## Candidates for a given Debye temperature from crystals that contain cadmium

The question is which of 10 crystals that contain cadmium has a Debye temperature of 223.28 K, within 7.00 K. The Debye temperature is calculated one candidate at a time with MACE-MPA-0 in MACE. The mean nearest-neighbour distance of each candidate is known from earlier calculations. The values are listed below.

| candidate | mean nearest-neighbour distance (Å) |
|---|---|
| Cd4As2Se (P-6m2) | 2.61 |
| Cd4SO3 (Pm-3m) | 2.48 |
| Zn2CdTe2S (Cm) | 2.52 |
| Cd3HgTe2S2 (P3m1) | 2.67 |
| Na2CdSiO4 (C222_1) | 1.89 |
| CdHg2Se3 (P3m1) | 2.71 |
| ZnCdSn2Sb4 (Ama2) | 2.72 |
| CsLuCdS3 (Cmcm) | 2.73 |
| Al2In2CdHgO8 (Pm) | 2.02 |
| Cd4SiSnO8 (F-43m) | 1.96 |

Earlier results indicate a rule for crystals that contain cadmium. Those with a larger mean nearest-neighbour distance mostly show a lower Debye temperature. The search relies on this rule. The search begins with ZnCdSn2Sb4, which gives a Debye temperature of 141.48 K. The value is below the target. The next candidate needs a smaller mean nearest-neighbour distance. Cd4SO3 has 2.48 Å and gives 321.42 K. From a linear estimate through the last two points, the target lies at a mean nearest-neighbour distance of about 2.61 Å. Cd4As2Se, at 2.61 Å, comes closest and returns 156.41 K. The target is estimated at a mean nearest-neighbour distance of about 2.56 Å by a straight line through the last two points, and Zn2CdTe2S, with 2.52 Å, is the closest remaining choice. It gives 211.96 K. The search does not find the wanted crystal. Its mean nearest-neighbour distance is expected between 2.48 Å and 2.52 Å, according to the results and the guiding rule. No untried candidate has a mean nearest-neighbour distance in that interval. The best result so far belongs to Zn2CdTe2S, with 211.96 K. This conclusion rests on four runs in total.